## A search among crystals that contain molybdenum for a chosen mean nearest-neighbour distance

I sought, among 12 crystals that contain molybdenum, a crystal with a mean nearest-neighbour distance of 2.624 Å within 0.030 Å. The mean nearest-neighbour distance was computed with PET-OMAD-S in UPET, one candidate at a time. For each candidate the mean atomic mass is already known. It is listed in the following table.

```
candidate   structure  mean atomic mass (u)
MoTe2O9          Cmmm                  41.3
MoN         rock salt                  55.0
Au2MoO4        spinel                  79.1
TiMoN          P2_1/c                  52.6
HfTi2MoC4        C2/m                  52.3
AgMo           P4/nmm                 101.9
ZrNb3Mo2N6       P3m1                  53.8
NbMoSi          P-62m                  72.3
WMo3N4          P-3m1                  66.0
WMoSi4           Pmmn                  65.4
WMoSi2Ge2        Amm2                  80.2
TiNbMo2         F-43m                  83.2
```

In earlier results for crystals that contain molybdenum, the mean atomic mass and the mean nearest-neighbour distance have mostly risen together, a higher mean atomic mass going with a larger mean nearest-neighbour distance. I follow this trend in picking the next candidate.

For ZrNb3Mo2N6, the first candidate, I obtain 2.196 Å. As the value is too low, I went on to Au2MoO4, whose mean atomic mass of 79.1 u is higher. The calculation gives 1.981 Å. With Au2MoO4 the value went the wrong way, against the expected tendency. Clearly the mean atomic mass does not settle the matter alone, and the search goes on. Since the value falls short of the target, the next candidate should have a higher mean atomic mass. I chose AgMo (101.9 u) and obtained 2.663 Å. As the value is too high, I went on to TiNbMo2, whose mean atomic mass of 83.2 u is lower. The calculation gives 2.736 Å. The result for TiNbMo2 moved away from the target, contrary to the rule of thumb, so the mean atomic mass is evidently not all that matters. I continue the search nonetheless. Since the value exceeds the target, the next candidate should have a lower mean atomic mass. I chose WMoSi2Ge2 (80.2 u) and obtained 2.623 Å. I thus arrive at WMoSi2Ge2, whose value of 2.623 Å meets the target of 2.624 Å.